Using PBE in VASP 6.6.1, runs at several settings of the biaxial strain in the (0001) plane are made until the mean nearest-neighbour distance of MoN (NiAs type) lies within 0.001 Å of 2.183 Å. The available settings are limited to 0, +0.5, +1 and +1.5 %.

At +1 %, the first run yields 2.187 Å. It is known that stretching a crystal usually moves its atoms apart. With the value so far too high, the search moves to +0.5 %, which yields 2.183 Å. The result lies within the tolerance, so the search stops here.